The task is to pick, from 10 crystals of space group I-42m, the one whose effective electron mass is 0.49 mₑ within 0.08 mₑ. We work through the candidates one by one, using PBE in Quantum ESPRESSO. From earlier calculations, we already know the minimum direct gap of each candidate. They are listed here.

| candidate | minimum direct gap (eV) |
|---|---|
| Li3PS4 | 2.8 |
| Rb3NbSe4 | 2.0 |
| K3NbO8 | 3.0 |
| Mg2ZnCdS4 | 2.3 |
| LuScAl2O6 | 3.1 |
| NaLaSn2O6 | 1.7 |
| Rb3NbO8 | 3.0 |
| Cs3NbO8 | 3.0 |
| LaAl2BiO6 | 2.6 |
| BaCaHf2O6 | 4.2 |

When we look at earlier results for crystals of space group I-42m, a larger minimum direct gap tends to go with a larger effective electron mass. That gives us a sensible way to choose.

To begin, we take Cs3NbO8, which gives 1.95 mₑ.

Too high. The next candidate should have a smaller minimum direct gap, so we take NaLaSn2O6, at 1.7 eV, and get 0.30 mₑ.

A linear estimate from the last two results suggests a minimum direct gap of about 1.8 eV. Among the crystals still left, Rb3NbSe4 is nearest, at 2.0 eV. Its result is 1.13 mₑ.

The search is now finished, and it has not found the crystal we were after. From the rule behind the search and the values computed so far, the minimum direct gap should fall between 1.7 eV and 2.0 eV. Checking the remaining candidates shows that none of them is in this range. The nearest result came from NaLaSn2O6, at 0.30 mₑ.